To identify a crystal with a longitudinal speed of sound of 7.7 km/s (tolerance 0.2 km/s) among 13 crystals that contain silicon, candidates were calculated sequentially with SevenNet-0 in SevenNet. Candidates and their known mean atomic masses:

| candidate | structure | mean atomic mass (u) |
|---|---|---|
| PtIrSiGe | Pm | 122.0 |
| Si7C | P-4m2 | 26.1 |
| SiGe | zinc blende | 50.4 |
| NiRuSi2 | Pmn2_1 | 54.0 |
| SiGe3N4O2 | P1 | 33.4 |
| HfCoSi | half-Heusler | 88.5 |
| Ni3PtSi2Ge2 | Pm | 71.6 |
| SnSiO4 | Pc | 35.1 |
| HfTiNb2Si8 | Cm | 53.1 |
| CaNi4Si2Pb | P-6m2 | 67.3 |
| Si2GeSnO8 | Pmmm | 31.3 |
| NbSi7C8 | Cm | 24.1 |
| Zr2TiSiO8 | I-4 | 32.2 |

In earlier results for crystals that contain silicon, mean atomic mass and longitudinal speed of sound mostly change in opposite directions. Candidates are chosen accordingly.

The search starts with PtIrSiGe, which gives 3.7 km/s. Since the value is below the target, NiRuSi2 is chosen next for its lower mean atomic mass of 54.0 u. It yields 5.9 km/s. Too low. Moving to a lower mean atomic mass, the next run is Si7C (mean atomic mass 26.1 u), with a result of 7.8 km/s. The result matches the target, which identifies this crystal as the one sought and ends the search.